## Crystals of space group I-4m2: selection by isotopically pure lattice thermal conductivity at 300 K

Which of 12 crystals of space group I-4m2 has an isotopically pure lattice thermal conductivity at 300 K of 47 W/(m K), within 4 W/(m K)? To answer this, the isotopically pure lattice thermal conductivity at 300 K is calculated for one candidate at a time with PET-OMAD-S in UPET 0.3.1.

For all candidates, the mean atomic mass is known already, as listed here.

\begin{tabular}{lr}
\hline
candidate & mean atomic mass (u) \\
\hline
Zn2HgTe2Se & 111 \\
AlGa4N5 & 38 \\
B3PN2 & 15 \\
Al2BP3 & 26 \\
Al2InAs3 & 66 \\
Al2InSbP2 & 59 \\
AlGa2N3 & 35 \\
Ga2InP3 & 58 \\
Al2InAsP2 & 51 \\
AlB2AsP2 & 31 \\
Ga2InN3 & 49 \\
KLiZnTe2 & 73 \\
\hline
\end{tabular}

Among crystals of space group I-4m2, a higher mean atomic mass has mostly gone with a lower isotopically pure lattice thermal conductivity at 300 K in earlier results. The choice of candidate follows this.

The search starts with Al2InSbP2, whose isotopically pure lattice thermal conductivity at 300 K is found to be 23 W/(m K). Because the last result is too low, Ga2InN3 is chosen next for its lower mean atomic mass, 49 u. It yields 83 W/(m K). The last two results, on a straight line, point to a mean atomic mass near 55 u. Among the candidates not yet calculated, Ga2InP3 (58 u) lies nearest and gives 44 W/(m K). That crystal meets the target of 47 W/(m K), and the search stops here.